# Finding the strain along [010] under uniaxial stress that gives PtSnTe4 (P2/m) the wanted uniaxial stress

In this exercise, the strain along [010] under uniaxial stress is varied until the uniaxial stress of PtSnTe4 (P2/m) lies within 0.2 GPa of -0.8 GPa. The uniaxial stress is calculated with PBEsol in VASP 6.6.1. Runs can only be set up at the following settings: -2.4, -1.2, +1.2 and +2.4 %.

At +2.4 %, the first run gives 1.8 GPa. So far the result is too high, and it is known that more stretching needs more tensile stress. The search therefore continues with +1.2 % and obtains 0.9 GPa. A straight line through the last two runs reaches the target at about -1.1 %. The nearest available setting is -1.2 %, which gives -0.9 GPa. The target of -0.8 GPa is now met within the tolerance, and the search is complete.